It is to be determined at which pressure the lattice parameter a of NiPtSi (half-Heusler) is 5.5063 Å, with a tolerance of 0.0090 Å. revPBE calculations in GPAW are used for this. Calculations can be carried out only at the following settings: 0, 5, 10, 15 and 20 GPa.

A first run was made at 0 GPa, giving 5.6445 Å. Because pressure usually shortens the lattice parameters, a value that is too high indicates on which side the next setting should lie. The run is therefore made with 5 GPa. It gives 5.5912 Å. The linear estimate based on the last two runs is about 13.0 GPa. Since 15 GPa is the nearest available setting, it was chosen, giving 5.5034 Å. As the target is reached within the tolerance, the search is stopped. Three runs were made in all.